# Finding the strain along [1-100] under uniaxial stress that gives ZrHfS4 (P-3m1) a chosen minimum direct gap

For ZrHfS4 (P-3m1), I searched for the strain along [1-100] under uniaxial stress that gives a minimum direct gap of 2.403 eV within 0.006 eV, using calculations with GLLB-SC in GPAW. The crystal structures used here had already been relaxed with PBE+D3(BJ). Runs were possible only at -2.4, -1.6, -0.8 and 0 %, so I had to choose from these values.

My first run, at 0 %, gave 2.476 eV. The starting setting was already at the limit of the range, and the value was too high, so only one direction was left to search. The run with -0.8 % gave 2.441 eV. I drew a straight line through my last two results, which crosses the target near -1.67 %. The nearest setting available was -1.6 %, giving 2.400 eV. That is close enough to the target of 2.403 eV, and the search ended after three runs.

I have collected every run in the following table, keeping the order in which they were done.

| strain (%) | minimum direct gap (eV) |
|---|---|
| 0 | 2.476 |
| -0.8 | 2.441 |
| -1.6 | 2.400 |